Adjusting the biaxial strain in the (010) plane to set the density of states near the Fermi level of Al4NiPt2Ru (Cmmm)

Calculations at the LDA level in SIESTA were used to locate the biaxial strain in the (010) plane at which Al4NiPt2Ru (Cmmm) attains a density of states near the Fermi level of 0.45 states/eV per atom, to within 0.01 states/eV per atom. The geometries were taken from earlier relaxations performed with r2SCAN. Runs can be carried out only at -2, -1, 0, +1 and +2 %, with no intermediate settings.

The search starts at 0 % with a result of 0.35 states/eV per atom.

This is too low, and since a single run does not show which direction to take, a second run was made at −2 %, giving 0.29 states/eV per atom.

The last step went in the wrong direction, so the next run was made on the other side, at +1 %, giving 0.41 states/eV per atom.

The linear estimate based on the last two runs is about +2.0 %, and the closest setting that can be used, +2 %, gives 0.46 states/eV per atom.

The value is within the tolerance, which ends the search.